**Finding the pressure that gives YAl7N8 (P4/mmm) a chosen mean nearest-neighbour distance**

At which pressure does the mean nearest-neighbour distance of YAl7N8 (P4/mmm) reach 1.9731 Å, to within 0.0004 Å? Calculations with PBEsol in GPAW are used to find out. Calculations can be run only at the following settings: 0, 1.5, 3 and 4.5 GPa.

The first run, at 3 GPa, gives 1.9760 Å.

The current value is too high. It is known that pressure usually brings the atoms closer together, so the appropriate next step is 4.5 GPa, for which the value is 1.9732 Å.

That is close enough to the target to count, and the search ends here.